This search aims to find which of 14 crystals that contain gallium reaches a band gap of 3.121 eV, to within 0.200 eV. The calculations use PBE0@PBE in GPAW, one crystal after another. The geometry of each crystal came from an earlier relaxation with PBEsol, a method other than the one used for the values here.

The table below lists the mean atomic mass of each candidate, which is already known.

```
candidate	mean atomic mass (u)
NbGaPb2O6 (P4/mmm)	67.30
Ga5InAs3P3 (Pm)	65.09
Al2GaInSe6 (Pm)	71.23
Al2GaInO6 (P-3m1)	33.45
GaAlP2 (P3m1)	39.66
GaInAsP (Pmn2_1)	72.61
GaBO3 (R-3c)	25.71
GaN (NiAs type)	41.87
LuGaAsP (Pmm2)	87.65
AlGa3O6 (R3)	33.21
ZnGa6SiN8 (Pm)	38.99
Al2Ga2InN5 (R3m)	37.83
Ga3SbP2 (I-4m2)	65.48
YGaN2 (P-4m2)	46.66
```

Earlier results for crystals that contain gallium offer a useful guide: among them, a higher mean atomic mass mostly goes with a smaller band gap. That pattern shapes the choice of which candidate to try. First in line is LuGaAsP, with a calculated band gap of 1.582 eV. The result falls short, which calls for a crystal with a lower mean atomic mass. The choice falls on Al2GaInSe6, at 71.23 u, and the calculation gives 2.483 eV. Joining the last two results with a straight line points to a mean atomic mass of about 59.60 u. Among those still untried, Ga5InAs3P3 (65.09 u) is nearest, and its result is 2.158 eV. The result for Ga5InAs3P3 moved away from the target, against the rule of thumb, so the mean atomic mass is evidently not all that counts. The search goes on. Since the value is below the target, the search moves to a crystal with a lower mean atomic mass, namely GaN (41.87 u), which gives 3.197 eV. That is within the tolerance, so this crystal is the one the search was looking for, found after four runs.